This entry records the search for a crystal, among 9 films that contain tin, with an ionisation energy of 7.397 eV, within 0.100 eV. The ionisation energy is calculated with RPBE in GPAW 26.7.0, one candidate at a time. The calculations start from structures that had already been relaxed at the PBE level.

The band gap of each candidate is known from earlier calculations and is listed below.

\begin{tabular}{lrrr}
\hline
candidate & crystal structure & film & band gap (eV) \\
\hline
GeSnO4(100) & Cmmm & 16.3 Å & 0.606 \\
SnSiO4(010) & Cmmm & 6.5 Å & 1.633 \\
ZrSnSe4(110) & Imma & 10.9 Å & 0.601 \\
SnPbTe2(110) & P4/mmm & 16.2 Å & 0.372 \\
SiGeSn2(11-20) & R3m & 6.5 Å, H-capped & 1.242 \\
SiSn(0001) & P-6m2 & 14.1 Å, H-capped & 0.342 \\
Ge2Sn2Te3Se(010) & Cm & 8.6 Å & 0.740 \\
ZnSnO3(100) & C2/m & 6.3 Å & 0.721 \\
SiSnC2(11-20) & P6\_3mc & 6.7 Å & 0.572 \\
\hline
\end{tabular}

Earlier results for films that contain tin show that those with a larger band gap mostly have a higher ionisation energy. This trend guides the choice of the next candidate. For the first candidate, SiSnC2(11-20), the calculation yields 4.739 eV. This lies below the target. With its larger band gap of 1.242 eV, SiGeSn2(11-20) is calculated next and gives 4.555 eV. With SiGeSn2(11-20), the value departs from the target rather than approaching it, so the band gap cannot be the sole guide. The search is continued. With the value too low, SnSiO4(010) is chosen next for its larger band gap of 1.633 eV. The calculation returns 7.374 eV. This is close enough to the target of 7.397 eV, and the search concludes with this crystal after three runs.